Among 10 crystals that contain zinc, the search looks for a formation energy of -2.021 eV/atom, within 0.060 eV/atom. Each candidate receives its own calculation with MACE-MPA-0 in MACE. The following table gives the volume per atom of each candidate from earlier calculations.

```
candidate	structure	volume per atom (Å³)
Li4Zn4As3P	P-43m	17.3
ZnCdSeS	I2_12_12_1	24.9
MgZn2Cd2Te5	R3m	33.5
CdZnS2	F-43m	23.1
MgZnSnO4	Pmc2_1	11.9
ZnAlInO4	R3m	11.6
Zn2Hg2PbS5	Imm2	25.1
Zn2SeS	Pmmn	17.9
Mg3ZnS4	P4/mmm	17.5
ZnCd3S4	I-42m	24.6
```

In earlier results for crystals that contain zinc, the formation energy is mostly higher when the volume per atom is larger. The candidates are chosen with this in mind.

The first result, for Li4Zn4As3P, is -0.527 eV/atom. The result exceeds the target. The search moves to a smaller volume per atom and takes ZnAlInO4 (11.6 Å³), which gives -2.183 eV/atom. A linear estimate from the last two results places the target near a volume per atom of 12.2 Å³. The closest candidate left is MgZnSnO4, at 11.9 Å³, which yields -2.011 eV/atom. With this match, the search concludes after three runs.